### Finding a crystal with a given surface energy among films with (11-20) faces

Which of 15 films with (11-20) faces has a surface energy of 1.58 J/m², within 0.07 J/m²? We calculated the surface energy with MACE-MPA-0 in MACE 0.3.16, one candidate at a time.

For each candidate, the mean nearest-neighbour distance is known from earlier calculations, as shown in the following table.

| candidate | crystal structure | film | mean nearest-neighbour distance (Å) |
|---|---|---|---|
| Al4GaP5(11-20) | R3m | 7.8 Å | 2.34 |
| ZrHfCN(11-20) | R3m | 9.7 Å | 2.19 |
| Zn3Cd2S5(11-20) | R3m | 5.9 Å | 2.35 |
| YSc2AlN4(11-20) | R3m | 4.8 Å | 1.99 |
| CoPd(11-20) | WC type | 6.6 Å | 2.46 |
| TiWN2(11-20) | P-6m2 | 7.1 Å | 2.04 |
| AlGaInAs3(11-20) | P3m1 | 8.3 Å | 2.49 |
| InBP2(11-20) | R3m | 7.3 Å | 2.09 |
| MgZn2O3(11-20) | P3m1 | 6.5 Å | 1.93 |
| KNbS2(11-20) | P6_3/mmc | 5.1 Å | 2.62 |
| VCoNiSi3(11-20) | R3m | 7.6 Å | 2.30 |
| InN(11-20) | wurtzite | 7.1 Å | 2.13 |
| Ga5AsP4(11-20) | R3m | 5.9 Å | 2.35 |
| In2SbAs(11-20) | R3m | 6.8 Å | 2.69 |
| VGaC2(11-20) | R3m | 4.9 Å | 1.86 |

Earlier results for films with (11-20) faces show that those with a larger mean nearest-neighbour distance mostly have a lower surface energy. We used this to guide the choice. We began with InBP2(11-20), which gives 0.05 J/m². The value is too low. The next candidate, VGaC2(11-20), has a smaller mean nearest-neighbour distance of 1.86 Å and gives 1.64 J/m². This crystal meets the target of 1.58 J/m², and the search ends.